## Reaching a target mean nearest-neighbour distance in Sn2SeS3 (Ima2) by adjusting the biaxial strain in the (001) plane

The question here is at which biaxial strain in the (001) plane the mean nearest-neighbour distance of Sn2SeS3 (Ima2) reaches 2.621 Å, within 0.001 Å. We answer it with SevenNet-0 calculations in SevenNet. The available settings are limited to -1, 0, +1 and +2 %.

At 0 %, the first calculation yields 2.629 Å. Our current value is too high, and stretching a crystal usually moves its atoms apart. The search therefore moves to -1 %, which gives 2.621 Å. That is within the tolerance, so the search ends here.